**Target density within crystals that contain aluminium: candidate search**

Sought is the crystal among 12 crystals that contain aluminium with a density of 10.98 g/cm³, within 0.20 g/cm³. The density is calculated one candidate at a time with r2SCAN in the unnamed code.

The mean atomic mass, already known for each candidate, is listed below.

```
candidate           mean atomic mass (u)
AlRuWC (P-6m2)                        81
Ti4AlN3 (P6_3/mmc)                    33
Al6CoRh3Ru2 (Pmmm)                    61
Al3RhRu2 (Cmmm)                       64
Mg2AlIn (P2/m)                        48
Al7Ru (Cmmm)                          36
AlInC3N6 (R3c)                        24
AlIn4N5 (R3m)                         56
Al3In2P5 (Imm2)                       47
ScAl3O6 (R3)                          22
NaAlO2 (R-3m)                         20
AlCu2Ag (P4mm)                        65
```

Among crystals that contain aluminium, a higher mean atomic mass has mostly been found together with a higher density in earlier calculations, and the search is guided accordingly.

A density of 3.71 g/cm³ is obtained for Mg2AlIn, the first candidate. The result is too low. AlRuWC, whose mean atomic mass is higher at 81 u, follows and gives 11.01 g/cm³. The crystal sought is thus identified after two runs.